### ZrSnO4 (P-3m1): biaxial strain in the (0001) plane required for a given strain normal to the plane

For ZrSnO4 (P-3m1), which biaxial strain in the (0001) plane gives a strain normal to the plane of 0.9 % within 0.1 %? Calculations with PBE+D3(BJ) in GPAW decide. The admissible settings are -1.5, -0.75, +0.75 and +1.5 %, and no others.

At −0.75 %, the first run gives 0.5 %. It is known that a crystal that is stretched in a plane usually gets thinner across it. With the value too low, the search moves to −1.5 %, which gives 0.9 %. The target is 0.9 %, and this result is within the tolerance. Total: two runs.